Problem: at which biaxial strain in the (001) plane does the maximum zone-centre phonon frequency without LO shift of Pt3W (I4/mmm) reach 198.16 cm⁻¹, to within 1.00 cm⁻¹? We answer this with r2SCAN calculations in the unnamed plane-wave code. Keep in mind that calculations are available only at -2.25, -1.5, -0.75 and 0 %, so the answer has to be one of these settings.

We start at 0 % and obtain 181.86 cm⁻¹. A value that is too low at an extreme setting leaves only one direction open. Accordingly, −0.75 % was examined next, and it gave 190.07 cm⁻¹. Fitting a straight line to the last two results suggests −1.49 %. Rounding to the nearest available setting, we run −1.5 % and get 198.37 cm⁻¹. This meets the target of 198.16 cm⁻¹ within the tolerance, so no further runs are needed.